Screening tin-doped crystals for a target substitution energy

The aim is to find, among 11 tin-doped crystals, a crystal whose substitution energy is within 0.2 eV of 1.0 eV. Each candidate is calculated in turn with PBEsol in the unnamed code. From earlier calculations, the candidates have the following changes in volume per atom.

| candidate | crystal structure | defect | change in volume (%) |
|---|---|---|---|
| TaMoN2 | P-6 | Sn-doped, cell of 36 atoms | 2.0 |
| ZrAl2Ga | I4/mmm | Sn-doped, cell of 36 atoms | 1.1 |
| Mg4Ag3Au | Im-3m | Sn-doped, cell of 32 atoms | 1.0 |
| Ga6P5N | Cm | Sn-doped, cell of 36 atoms | 1.5 |
| Zr2TaNb5N5 | Pmm2 | Sn-doped, cell of 26 atoms | 1.6 |
| Y2ScGaN4 | R3m | Sn-doped, cell of 32 atoms | 1.1 |
| GeO2 | P4_2/mnm | Sn-doped, cell of 48 atoms | 1.8 |
| AlAsN2O | Cc | Sn-doped, cell of 30 atoms | 3.2 |
| Sr2TiFeO6 | P4/mmm | Sn-doped, cell of 40 atoms | 1.5 |
| In2SbAs | R3m | Sn-doped, cell of 28 atoms | -0.1 |
| Ti3AlC | Pm-3m | Sn-doped, cell of 35 atoms | 0.5 |

Since earlier results for tin-doped crystals show that a larger change in volume per atom mostly goes with a higher substitution energy, the choice follows this trend.

The search begins with Sn-doped Ti3AlC, with a substitution energy of -0.3 eV.

This is too low, so a crystal with a larger change in volume per atom follows: Sn-doped Mg4Ag3Au (1.0 %), which gives 0.4 eV.

Since the result is too low, we turn to a larger change in volume per atom and take Sn-doped ZrAl2Ga (1.1 %). It gives 0.4 eV.

Being too low, the result calls for a larger change in volume per atom. Sn-doped Ga6P5N, with 1.5 %, gives 0.9 eV.

The search therefore ends here, with this crystal as the one sought.